At which biaxial strain in the (001) plane does the in-plane stress of ScNi (CsCl type) come to 4.7 GPa, within 0.5 GPa? Calculations with r2SCAN in VASP 6.6.1 are used to answer this. Only the settings -3, -1.5, +1.5 and +3 % were available for the runs.

The first run, at -3 %, gives -6.3 GPa. The value so far is too low. Since more stretching needs more tensile stress, the next setting is -1.5 %, which gives -3.1 GPa. From a linear estimate through the last two runs, the target lies near +2.2 %, so the next run is at +1.5 %, the closest setting available. It gives 2.4 GPa. Drawing a straight line through the last two results puts the target at about +2.8 %. Of the available settings, +3 % is nearest, and it gives 4.6 GPa. This is within the tolerance, and the search ends after four runs.